The question addressed here is which biaxial strain in the (001) plane gives TiO2 (P4_2/mnm) an in-plane stress of 3.531 GPa, to within 0.400 GPa. Runs are carried out with PET-MAD-S 1.6 in UPET. Runs may be carried out at -1, -0.5, +0.5 and +1 %, and at no other settings.

Run one is made at +0.5 % and gives 1.744 GPa.

It is known that more stretching needs more tensile stress. With the present value too low, the search therefore moves to +1 %, which returns 3.406 GPa.

That lies within tolerance of the target of 3.531 GPa, and the search stops after two runs.